# Si7SnC8 (P3m1): transverse strain against strain along [11-20] under uniaxial stress

Which strain along [11-20] under uniaxial stress brings the transverse strain of Si7SnC8 (P3m1) to 0.19 %? We accept results within 0.05 %. Each run is done with VASP at the PBE level. Runs can be done at -3, -1.5, +1.5 and +3 % and nowhere else. Any answer has to come from one of these settings.

The search begins at +3 %, with a result of -0.46 %.

So far the result is too low. From physics, a crystal that is stretched in one direction usually shrinks across it. The next setting is chosen on the side this points to. -1.5 % gives 0.22 %.

That is within the tolerance of the target. The search ends here.

If exactly 0.19 % is needed, interpolation points to about -1.30 %.